### Adjustment of strain along [0001] under uniaxial stress to set the volume per atom of Fe2S3 (R-3c)

The strain along [0001] under uniaxial stress at which Fe2S3 (R-3c) has a volume per atom of 13.548 Å³ (tolerance 0.020 Å³) is determined from a series of r2SCAN calculations with GPAW 26.7.0. Calculations are available only at -3, -1.5, 0, +1.5 and +3 %.

The first run, at 0 %, gives 13.784 Å³. It is known that stretching a crystal usually gives it more volume. As the value so far is too high, the search continued with -3 %. The result was 13.555 Å³. The value of 13.555 Å³ at -3 % lies within the tolerance, and the search ends after two runs.